**Finding the pressure that gives Al4Ga2Sb3N3 (P3m1) a target mean nearest-neighbour distance**

The goal is the pressure that brings the mean nearest-neighbour distance of Al4Ga2Sb3N3 (P3m1) to 2.200 Å, within 0.001 Å. We calculate with r2SCAN+rVV10 in the unnamed plane-wave code. Runs exist only at the following settings: 0, 0.5, 1, 1.5 and 2 GPa.

At 0 GPa, the first calculation yields 2.207 Å.

The value so far is too high. Since pressure usually brings the atoms closer together, the search moves to 0.5 GPa, which gives 2.204 Å.

From a linear estimate through the last two points, the target lies near 1.17 GPa. We take 1 GPa, the nearest setting, and get 2.200 Å.

With this result inside the tolerance, the search is complete.